This search aims to find the biaxial strain in the (100) plane at which InAlSb2 (Pmn2_1) attains an in-plane stress of 1.053 GPa, to within 0.100 GPa, using PBE calculations in CP2K. Only the settings -1.5, -0.75, +0.75 and +1.5 % were available for the calculations, and any answer must be drawn from them.

The first run, at −1.5 %, gives −1.298 GPa.

The value so far was too low. Because more stretching needs more tensile stress, the next run used +0.75 %, which gave 0.603 GPa.

Drawing a straight line through the last two results places the target near +1.28 %. The run at +1.5 %, the nearest possible setting, gives 1.102 GPa.

The result falls within the tolerance, which ends the search after three runs.